Screening crystals that contain aluminium for a target effective hole mass

Among 11 crystals that contain aluminium, we look for one whose effective hole mass equals 0.41 mₑ, within 0.03 mₑ, calculating one candidate after another with PBEsol in FLEUR MaX-R8.1. The crystal structures come from a prior relaxation with r2SCAN.

The table below collects the band gap of the candidates from earlier calculations.

```
candidate	structure	band gap (eV)
SrTiAl2O6	R32	1.92
Sc6AlInN8	C2/m	0.54
AlGa2As2P	P3m1	1.00
Al3SbAs2	P3m1	0.66
Ca2TaAlO6	Fm-3m	3.59
Sc4AlInN6	C2/m	0.88
ScAlO3	P4/mbm	2.20
Sc2Al3InN6	P-3m1	1.11
ZrAlAu	half-Heusler	0.46
LaScAl2O6	P4/mmm	1.99
LiAlC	half-Heusler	0.73
```

For crystals that contain aluminium, earlier results indicate that the band gap and the effective hole mass mostly rise together. The search therefore picks candidates by their band gap. A calculation on Sc2Al3InN6 opens the search and returns 0.63 mₑ. To bring the result down toward the target, we choose a smaller band gap: Sc6AlInN8 with 0.54 eV, giving 0.36 mₑ. We next calculate Al3SbAs2, whose band gap of 0.66 eV lies nearest to the estimate of about 0.65 eV from a straight line through the last two results. It gives 0.22 mₑ. The result for Al3SbAs2 increases the distance to the target, against expectation from its band gap. The search proceeds with other candidates. To bring the result up toward the target, we choose a larger band gap: Sc4AlInN6 with 0.88 eV, giving 0.49 mₑ. Joining the last two results by a straight line gives a band gap of roughly 0.81 eV. We take LiAlC (0.73 eV), the nearest candidate left, and obtain 0.42 mₑ. This crystal matches the target of 0.41 mₑ, so no further candidate is needed.